## Which of the sheets that contain gallium has the wanted minimum direct gap

Problem: which of 12 sheets that contain gallium has a minimum direct gap of 1.17 eV, to within 0.06 eV? We calculate the minimum direct gap with PBE+D3(BJ) in VASP, one candidate at a time. Before starting, it helps to collect what earlier calculations tell us about the mean nearest-neighbour distance of each candidate:

```
candidate                       form  mean nearest-neighbour distance (Å)
Ga2BiSbTe6                  2 layers                                2.703
Ga2InSe2S                   2 layers                                2.443
GaSbSe2S         parallel, Se over S                                2.626
GaInTe2         parallel, Te over Te                                2.696
GaTeCl                  single layer                                2.346
Ta2GaBiSe8                  2 layers                                2.492
GaIn3Te2Se2             single layer                                2.655
GaIn5Te2Se4                 2 layers                                2.665
GaTe            parallel, Te over Te                                2.561
AlGaCl6                 single layer                                2.341
Ga2In2TeS3                  2 layers                                2.460
Ga2TeSe      turned 180°, Te over Ga                                2.514
```

What we know from sheets that contain gallium is that a larger mean nearest-neighbour distance tends to come with a smaller minimum direct gap. The choice of candidates follows from this.

We start with Ga2BiSbTe6 and obtain 0.40 eV. As the value falls short of the target, the next candidate is chosen with a smaller mean nearest-neighbour distance. This is GaSbSe2S (2.626 Å), which yields 1.14 eV. The search ends here, since this is the crystal we wanted.